For GaP (R-3m), the biaxial strain in the (0001) plane was sought at which the calculated mean nearest-neighbour distance equals 2.322 Å within 0.002 Å. All runs used r2SCAN in VASP. At 0, +1.2, +2.4 and +3.6 %, and at no other setting, runs could be performed.

The first run, at 0 %, gives 2.288 Å. Because stretching a crystal usually moves its atoms apart, a result that is too low points to +1.2 % as the next setting. That run gives 2.299 Å.

From a straight line through the two most recent results, the target should be met at roughly +3.7 %. At +3.6 %, the nearest available setting, the result is 2.322 Å. The result meets the target of 2.322 Å within the tolerance, which ends the search.